To find which of 8 crystals that contain nickel comes within 0.2 g/cm³ of a density of 9.3 g/cm³, I ran PBE in Quantum ESPRESSO for one candidate at a time.

The table gives the known mean atomic mass of each candidate.

| candidate | structure | mean atomic mass (u) |
|---|---|---|
| Cs3NiF5 | P4/mbm | 61.38 |
| CoNi2RuSi8 | P4/mmm | 41.84 |
| Zr2Hf2Ni7Ge6 | Fmmm | 81.53 |
| Cs2NiF6 | Fm-3m | 48.72 |
| GaNi2Cu2Ag3 | Pmmm | 79.73 |
| FeNi2Pt | Pmm2 | 92.08 |
| Al6Co3Ni2Ag | P-3m1 | 47.00 |
| ZnCoNiSn | P4mm | 75.43 |

The choice of candidates rests on earlier results for crystals that contain nickel: those with a higher mean atomic mass mostly have a higher density.

The first candidate is Cs2NiF6, with a density of 3.9 g/cm³.

Since the value is too low, the next choice is Zr2Hf2Ni7Ge6, whose mean atomic mass is higher at 81.53 u. The result is 9.2 g/cm³.

This crystal is the one being sought, so the search ends after two runs.